**Biaxial strain in the (0001) plane as a route to a target volume per atom in NiRu (R-3m)**

The biaxial strain in the (0001) plane is varied until the volume per atom of NiRu (R-3m) comes to 12.92 Å³, within 0.03 Å³. The runs use optB88-vdW in SIESTA. Only 0, +1, +2 and +3 % are possible as settings for the runs.

The search starts at 0 %. The result is 12.55 Å³. So far the result is too low. It is known that stretching a crystal usually gives it more volume. This points to +2 % as the next setting, which gives 12.90 Å³. This result is close enough to the target, so no further run is needed.